SnS2 (CdI2 type): adjusting share of Sn replaced by Si to reach a set distance to the site's neighbours

The question was at which share of Sn replaced by Si the distance to the site's neighbours of SnS2 (CdI2 type) reaches 2.3672 Å, within 0.0010 Å. We answered it with r2SCAN+rVV10 calculations in the unnamed plane-wave code. Runs were only possible at 0, 5.56, 11.11 and 16.67 %.

We started at 0 %, which gave 2.5713 Å. After the first run at the end of the range gave too high a value, the only settings left were on one side of it. We ran 5.56 % next. The result was 2.3709 Å. This moved toward the target without reaching it, so we continued to 11.11 %. The result was 2.3646 Å. Neither 5.56 % nor 11.11 % gave a result within the tolerance, although 2.3672 Å lay between their results and no setting exists between them. The nearer one was 11.11 %, at 2.3646 Å. Interpolating linearly gave roughly 8.8 % for the target.